Which biaxial strain in the (001) plane gives Ti2W (I4/mmm) the wanted in-plane stress

PBEsol calculations in VASP 6.6.1 are used to find the biaxial strain in the (001) plane that gives Ti2W (I4/mmm) an in-plane stress of 1.63 GPa. A result within 0.30 GPa counts as a match. Runs are available only at -1.5, -0.75, +0.75 and +1.5 %.

The search starts at -0.75 %. The result there is -1.63 GPa. A value that is too low calls for a change of setting. It is known that more stretching needs more tensile stress. This points to +0.75 %. With +0.75 %, the value is 1.46 GPa. This is within the tolerance of the target. The search ends.